The pressure at which Ba (bcc) reaches a target volume per atom

For Ba (bcc), we search for the pressure at which the volume per atom equals 57.591 Å³ within 1.000 Å³. All runs use PET-OMAD-S in UPET. Only 0, 1.5, 3, 4.5 and 6 GPa are available as settings for the runs.

The search begins at 1.5 GPa, which gives 49.968 Å³. We know that pressure lowers the volume per atom. With the current value too low, this points to 0 GPa, which yields 58.064 Å³. The result meets the target 57.591 Å³ within the tolerance, and we stop here after two runs.